Identifying, among crystals of four elements, a crystal of given minimum direct gap

The aim is to identify, among 10 crystals of four elements, a crystal whose minimum direct gap is 0.4 eV within 0.1 eV. Candidates are calculated sequentially with LDA, using SIESTA.

Known values of the mean atomic mass are available for all candidates and are given in the following table.

```
candidate   structure  mean atomic mass (u)
HfMnIrGe        F-43m                 124.6
Cd5Hg3SeS7       P3m1                  91.7
Al3Ga2InN6         Pm                  34.9
W3MoSe6S2          Pm                  98.8
AlIn2AsP2          Cm                  65.6
SiGe2SnO8        Cmmm                  35.0
Al2Ga3InN6       P3m1                  38.5
NaScZn4N4        P2/m                  38.5
Al2InB3N6        P3m1                  23.8
TiSnPb2O6        I4mm                  67.7
```

Within crystals of four elements, earlier results associate a higher mean atomic mass mostly with a smaller minimum direct gap, which guides the choice. TiSnPb2O6 is calculated first. Its minimum direct gap is 2.6 eV. This is above the target, so a crystal with a higher mean atomic mass is taken next: HfMnIrGe, with a mean atomic mass of 124.6 u. It gives 0.1 eV. The result is too low. The next candidate therefore has a lower mean atomic mass: W3MoSe6S2, at 98.8 u, which gives 1.2 eV. The search ends without a match. Given the results so far and the rule that guided the search, the wanted crystal should have a mean atomic mass between 98.8 u and 124.6 u, yet none of the untried candidates falls in that interval. The closest result was that of HfMnIrGe, at 0.1 eV.